**A search among germanium-doped crystals that contain sulfur for a chosen maximum gap near the Fermi level**

Calculations with HSE06 in the unnamed plane-wave code were made, one candidate at a time, to find which of 13 germanium-doped crystals that contain sulfur reached a maximum gap near the Fermi level of 0.991 eV, within 0.100 eV.

The distance to the site's neighbours of each candidate was already known from earlier calculations and is listed below.

```json
[
  {"candidate": "ZnAg2SiS4", "crystal structure": "Pc", "defect": "Ge-doped, cell of 32 atoms", "mean distance to neighbours (Å)": 2.224},
  {"candidate": "SiS2", "crystal structure": "I-42d", "defect": "Ge-doped, cell of 48 atoms", "mean distance to neighbours (Å)": 2.225},
  {"candidate": "SnS2", "crystal structure": "Fd-3m", "defect": "Ge-doped, cell of 48 atoms", "mean distance to neighbours (Å)": 2.430},
  {"candidate": "ZnCu2SiS4", "crystal structure": "Pmn2_1", "defect": "Ge-doped, cell of 32 atoms", "mean distance to neighbours (Å)": 2.232},
  {"candidate": "In2Ag2Se3S", "crystal structure": "C2", "defect": "Ge-doped, cell of 32 atoms", "mean distance to neighbours (Å)": 2.492},
  {"candidate": "BeS", "crystal structure": "zinc blende", "defect": "Ge-doped, cell of 54 atoms", "mean distance to neighbours (Å)": 2.273},
  {"candidate": "CdAg2SiS4", "crystal structure": "Pmn2_1", "defect": "Ge-doped, cell of 32 atoms", "mean distance to neighbours (Å)": 2.225},
  {"candidate": "Cu2ZnSnS4", "crystal structure": "I-4", "defect": "Ge-doped, cell of 32 atoms", "mean distance to neighbours (Å)": 2.581},
  {"candidate": "ZnAg2SnS4", "crystal structure": "I-42m", "defect": "Ge-doped, cell of 32 atoms", "mean distance to neighbours (Å)": 2.248},
  {"candidate": "CdCu2SiS4", "crystal structure": "Pmn2_1", "defect": "Ge-doped, cell of 32 atoms", "mean distance to neighbours (Å)": 2.230},
  {"candidate": "ZnS", "crystal structure": "P6_3mc", "defect": "Ge-doped, cell of 36 atoms", "mean distance to neighbours (Å)": 2.581},
  {"candidate": "In2S3", "crystal structure": "R-3c", "defect": "Ge-doped, cell of 30 atoms", "mean distance to neighbours (Å)": 2.742},
  {"candidate": "CuSbS2", "crystal structure": "Pnma", "defect": "Ge-doped, cell of 32 atoms", "mean distance to neighbours (Å)": 2.576}
]
```

Among germanium-doped crystals that contain sulfur, earlier results had shown that a larger distance to the site's neighbours was mostly accompanied by a smaller maximum gap near the Fermi level. I used this to choose the next candidate.

First, Ge-doped In2S3 was calculated, with a result of 0.201 eV. The result was too low. A candidate with a smaller distance to the site's neighbours was therefore chosen, Ge-doped Cu2ZnSnS4 at 2.581 Å, and it gave 0.945 eV. This crystal therefore matched the target of 0.991 eV, and the search was complete after two runs.